Screening of crystals of three elements by minimum direct gap

Which of 8 crystals of three elements has a minimum direct gap of 2.37 eV, within 0.10 eV? The minimum direct gap is calculated with HSE06 in VASP, one candidate at a time. The crystal structures were relaxed beforehand with r2SCAN. The following table lists the mean atomic mass of each candidate, which is already available.

| candidate | mean atomic mass (u) |
|---|---|
| PtSnS4 (P2/m) | 74 |
| MgZnO2 (Pmmn) | 30 |
| MgGeP2 (I-42d) | 40 |
| ZnSnAs2 (P-4m2) | 83 |
| CsCd4P3 (P4/mmm) | 84 |
| SrCa2As2 (P-3m1) | 64 |
| MgMoN2 (P6_3/mmc) | 37 |
| PbZrO3 (cubic perovskite) | 69 |

Since earlier results for crystals of three elements mostly pair a higher mean atomic mass with a smaller minimum direct gap, the candidates are chosen accordingly. A first calculation for PtSnS4 gives 0.62 eV. This is too low, so a crystal with a lower mean atomic mass is next: MgMoN2, with a mean atomic mass of 37 u. It gives 2.39 eV. With a result inside the tolerance, this is the crystal sought, found after two runs.